## Matching a required density within crystals of space group I4mm that contain nitrogen

Among 11 crystals of space group I4mm that contain nitrogen, a crystal with a density of 4.55 g/cm³ (tolerance 0.20 g/cm³) is sought. Candidates are calculated one after the other with MACE-MPA-0 using MACE.

For each candidate, the mean atomic mass is available in advance, as shown below.

<table>
<tr><th>candidate</th><th>mean atomic mass (u)</th></tr>
<tr><td>YSc3InN5</td><td>40.86</td></tr>
<tr><td>ZrHfNbN3</td><td>67.44</td></tr>
<tr><td>ZrTi3CrN5</td><td>35.69</td></tr>
<tr><td>YScAlN3</td><td>33.81</td></tr>
<tr><td>TaNb2CN2</td><td>67.80</td></tr>
<tr><td>Nb2VCN2</td><td>46.13</td></tr>
<tr><td>Zr2NbCN2</td><td>52.56</td></tr>
<tr><td>HfGeN2O</td><td>59.03</td></tr>
<tr><td>Zr2Ta3C2N3</td><td>79.13</td></tr>
<tr><td>ZrHfVN3</td><td>60.45</td></tr>
<tr><td>ZrHfTaN3</td><td>82.11</td></tr>
</table>

For crystals of space group I4mm that contain nitrogen, a higher density has mostly been found together with a higher mean atomic mass in earlier results, and candidates are chosen on this basis. The first crystal calculated is ZrHfTaN3, with a density of 11.69 g/cm³. Since the result is too high, a lower mean atomic mass is required. The candidate YScAlN3 (33.81 u) gives 4.67 g/cm³. The crystal looked for is thus identified, its result matching the target of 4.55 g/cm³.